The exercise asked which of 10 crystals that contain selenium had a minimum direct gap of 1.948 eV, within 0.040 eV. The minimum direct gap was calculated with LDA in GPAW, one candidate at a time. The calculations started from structures that had been relaxed with PBE. Before any runs were made, the mean atomic mass of every candidate was available, and the table listed it.

| candidate | mean atomic mass (u) |
|---|---|
| Cd4Te3Se (P-43m) | 114 |
| MgZnSe2 (P6_3mc) | 62 |
| CdPbTeSe (P3m1) | 132 |
| NaBiSe2 (R-3m) | 97 |
| Pb5Te4Se (C2/m) | 163 |
| LiInTeSe (I2_12_12_1) | 82 |
| GeSnTeSe (R3m) | 99 |
| CaMnSe2 (I4_1/amd) | 63 |
| ZnPb3Se2S2 (I4/mmm) | 114 |
| Na3SbSe3 (P2_13) | 61 |

For crystals that contain selenium, earlier results indicated that a higher mean atomic mass mostly went with a smaller minimum direct gap. We used this to choose among the candidates.

A first run was made for Pb5Te4Se, giving 0.707 eV. The last value fell short of the target, so LiInTeSe, with its lower mean atomic mass of 82 u, was calculated next, giving 1.250 eV. Since the value was below the target, the search moved to a lower mean atomic mass with Na3SbSe3, at 61 u, which gave 1.973 eV. The value was close enough to 1.948 eV, and the search stopped with this crystal.